Calculations with PBEsol in CP2K are carried out on 10 crystals of space group R-3m that contain antimony, one at a time, to find one with a density of states near the Fermi level of 0.72 states/eV per atom, within 0.02 states/eV per atom. The mean nearest-neighbour distance of each candidate is known from earlier calculations and is listed below.

```
candidate  mean nearest-neighbour distance (Å)
Mo3Sb2                                   2.733
CuSbTe2                                  2.877
V3BiSb                                   2.616
InSb                                     3.046
HgSbSe2                                  2.932
HgSbS2                                   2.819
GeSb2Te4                                 3.020
Ta3Sb2                                   2.864
V3Sb2                                    2.640
MgGeSb2                                  2.929
```

In earlier results for crystals of space group R-3m that contain antimony, those with a larger mean nearest-neighbour distance have mostly shown a lower density of states near the Fermi level. The search makes use of this relation when selecting candidates. GeSb2Te4 is taken as the first candidate. The calculated density of states near the Fermi level is 0.37 states/eV per atom. Being below the target, this result points to a crystal with a smaller mean nearest-neighbour distance. Mo3Sb2, whose mean nearest-neighbour distance is 2.733 Å, gives 0.73 states/eV per atom. With this result the search is complete after two runs. The crystal matches 0.72 states/eV per atom within the tolerance.